**Finding the pressure that gives KI (rock salt) the wanted bulk modulus**

Which pressure gives KI (rock salt) a bulk modulus of 30.1 GPa, within 0.9 GPa? Calculations with PBEsol in Quantum ESPRESSO settle this. The workflow accepts only 0, 1, 2, 3 and 4 GPa as settings, so the answer has to come from this list.

At 2 GPa, the first calculation yields 21.9 GPa. The value is too low. With only one run we cannot tell the direction, so a second run at 1 GPa follows and gives 17.4 GPa. A straight line through the last two runs reaches the target at about 3.8 GPa. The nearest available setting is 4 GPa, which gives 30.4 GPa. This meets the target of 30.1 GPa within the tolerance, which ends the search after three runs.

The table gives the full list of runs in the order in which they were made.

| pressure (GPa) | bulk modulus (GPa) |
|---|---|
| 2 | 21.9 |
| 1 | 17.4 |
| 4 | 30.4 |